Among 15 films with (100) faces, which one has an ionisation energy of 7.45 eV to within 0.10 eV? I find out by calculating candidates one by one with PBEsol, in VASP. Before these calculations I relaxed the crystal structures with a different method, PBE. From earlier calculations, the candidates have the band gaps shown here.

| candidate | crystal structure | film | band gap (eV) |
|---|---|---|---|
| Mg2SiSnN4(100) | I-4 | 4.7 Å | 0.721 |
| BaSn2PbO6(100) | I-42m | 11.7 Å | 0.831 |
| HfSnO4(100) | P-42_1m | 7.3 Å | 2.200 |
| In2SeS(100) | Pmn2_1 | 8.2 Å | 1.286 |
| LaAl2BiO6(100) | I-42m | 10.7 Å | 2.522 |
| SiO2(100) | Pna2_1 | 10.3 Å | 2.253 |
| LiP5(100) | Pna2_1 | 5.3 Å | 0.648 |
| AlGa2SbAs2(100) | Imm2 | 8.4 Å | 0.677 |
| ZnSO4(100) | I-4 | 10.0 Å | 4.234 |
| Si5Ge2C(100) | I-4 | 5.3 Å | 0.607 |
| Al3B2P5(100) | Imm2 | 3.6 Å | 1.403 |
| HfO2(100) | P4_2/nmc | 10.8 Å | 3.813 |
| B2Te5(100) | I4/m | 12.0 Å | 0.591 |
| Zn4CdTe5(100) | I-4m2 | 6.6 Å | 1.541 |
| ScAlO3(100) | C2/m | 12.5 Å | 4.084 |

I choose candidates with the help of earlier results for films with (100) faces: in these, the band gap and the ionisation energy mostly rise together, so a larger band gap points to a higher ionisation energy.

I start with B2Te5(100) and obtain 5.10 eV. Since the result lies below the target, I choose a candidate with a larger band gap. It is HfO2(100) (3.813 eV), and the result is 5.95 eV. The value falls short of the target. Next comes ZnSO4(100), with a larger band gap of 4.234 eV, and it gives 8.33 eV. Drawing a straight line through the two latest results, I expect the target at a band gap of roughly 4.078 eV. Among those left, ScAlO3(100), at 4.084 eV, is nearest, and I obtain 6.49 eV. After four runs, I have not found a suitable crystal. The results and the search rule place the band gap of the wanted crystal between 4.084 eV and 4.234 eV, and no candidate left untried lies in that interval. The nearest value I obtained was 8.33 eV, for ZnSO4(100).